Choosing the biaxial strain in the (001) plane for a wanted mean nearest-neighbour distance of TiAs (rock salt)

Question: at which biaxial strain in the (001) plane does the mean nearest-neighbour distance of TiAs (rock salt) reach 2.551 Å, within 0.006 Å? Calculations with r2SCAN in VASP 6.6.1 answer it. Settings are limited to -4.5, -3, -1.5 and 0 %.

First run at −3 %: 2.510 Å.

Because stretching a crystal usually moves its atoms apart, a value that is too low points to −1.5 % as the next setting. It gives 2.549 Å.

This meets the target of 2.551 Å within tolerance, and no further runs are needed.